### Finding the strain along [1-100] under uniaxial stress that gives TaSiC2 (P6_3mc) its target density

The question for TaSiC2 (P6_3mc) is at which strain along [1-100] under uniaxial stress its density reaches 8.042 g/cm³, within 0.005 g/cm³. We answer it with PBEsol calculations in VASP 6.6.1. For this study, runs are limited to -2.25, -1.5, -0.75 and 0 %, with nothing in between.

First up is -1.5 %, giving 8.013 g/cm³. So far the result is too low. We know that stretching a crystal usually lowers its density, so that points to -2.25 % as the next setting. It gives 8.045 g/cm³. The search ends here, since this is within the tolerance. Total: two runs. An interpolation between the runs gives about -2.180 % as the setting for exactly 8.042 g/cm³.